## Screening crystals of space group P-6m2 that contain ruthenium for a given density of states near the Fermi level

This entry searches 8 crystals of space group P-6m2 that contain ruthenium for one with a density of states near the Fermi level of 0.338 states/eV per atom, within 0.020 states/eV per atom. Candidates are calculated one by one with LDA in Quantum ESPRESSO. The table lists the mean atomic mass of all candidates, known beforehand.

\begin{tabular}{lr}
\hline
candidate & mean atomic mass (u) \\
\hline
Al6CuRu & 41 \\
Al6NiRu & 40 \\
Ru9Re & 110 \\
NiIrRu2 & 113 \\
PtRu3 & 125 \\
RhRu3 & 102 \\
CuRu3 & 92 \\
Ru3Mo & 100 \\
\hline
\end{tabular}

Trend for crystals of space group P-6m2 that contain ruthenium: higher mean atomic mass, mostly higher density of states near the Fermi level. Used to guide the search.

First candidate: PtRu3, with 0.806 states/eV per atom.

Too high, so the search moves to a lower mean atomic mass. Al6CuRu has 41 u and gives 0.371 states/eV per atom.

This is too high. The next candidate is Al6NiRu, whose mean atomic mass is lower, at 40 u. It gives 0.349 states/eV per atom.

This is the one that was looked for, with the target of 0.338 states/eV per atom met.